Determination of the share of Mg replaced by Zn at which MgAg (R-3m) attains a given lattice parameter a

The lattice parameter a of MgAg (R-3m) is to be brought to 3.064 Å, with a tolerance of 0.004 Å, by varying the share of Mg replaced by Zn. All values are obtained from PET-MAD-S 1.6 calculations in UPET 0.3.1. The settings at which a calculation may be performed are restricted to 0, 6.25, 12.5 and 25 %.

First, the calculation is carried out at 0 %. The result is 3.085 Å. At the first setting, which lies at one end of those available, the value is too high. It follows that the next candidate is 12.5 %. This run gives 3.048 Å.

If the last two points are joined by a straight line, the target is met at roughly 7.1 %. At 6.25 %, the nearest setting that can be used, the result is 3.065 Å. The required value, 3.064 Å, is reproduced within the tolerance, and the search is concluded.